We search 12 crystals of three elements for a Debye temperature of 310.1 K, allowing 20.0 K. The Debye temperature of each candidate is computed separately with MACE-MPA-0 in MACE. For every candidate, the mean atomic mass is known beforehand and given below.

\begin{tabular}{lrr}
\hline
candidate & structure & mean atomic mass (u) \\
\hline
In8AgAu & C222 & 122 \\
VCrO3 & R32 & 30 \\
PdIrSi2 & Pmn2\_1 & 89 \\
Ta3Nb2C5 & Cm & 79 \\
Zr3Ge4Sn & P-43m & 85 \\
ZrNiF6 & Fm-3m & 33 \\
Ti7CoSi8 & Pm & 39 \\
LaPtBi & half-Heusler & 181 \\
GaAlSb2 & P3m1 & 85 \\
LuWO4 & Cmmm & 70 \\
MgTiO3 & R3c & 24 \\
ZrHf7N8 & P-6m2 & 91 \\
\hline
\end{tabular}

Earlier results for crystals of three elements show that those with a higher mean atomic mass mostly have a lower Debye temperature. This guides the choice of candidates.

First, VCrO3: the result is 614.7 K.

Too high. The next choice is ZrHf7N8, whose mean atomic mass of 91 u is higher, and its result is 495.3 K.

Since the value is above the target, we turn to In8AgAu, with a higher mean atomic mass of 122 u. It returns 89.5 K.

Status: no match found. The rule guiding the search, together with the results so far, puts the required mean atomic mass between 91 u and 122 u. None of the candidates not yet computed lies there. Closest result: ZrHf7N8, with 495.3 K.